The aim is to find the biaxial strain in the (100) plane at which the density of Ta3VO10 (Amm2) reaches 5.169 g/cm³, within 0.010 g/cm³. This is determined by calculations with PBE in VASP 6.6.1. Calculations are available only at the following settings: 0, +0.75, +1.5 and +2.25 %.

At 0 %, the first run yields 5.325 g/cm³. It is known that stretching a crystal usually lowers its density. As the value was too high, the search moved to +1.5 %, and the result was 5.175 g/cm³. This lies within the tolerance of the target value, and the search ends here.